We want the pressure at which ZrHfO4 (Cmmm) has a static permittivity of 27.41, within 0.20. The calculations for this are done with PBEsol in VASP. The available settings are 0, 4, 8 and 12 GPa, and runs can only be done at these values.

The calculation at 0 GPa comes first and gives 30.31. Here is what we know so far: the first run used the end of the range, and its value is too high. The remaining settings all lie on one side of it. Trying 8 GPa next, we get 27.51. This result is within the tolerance, and we are done after two runs.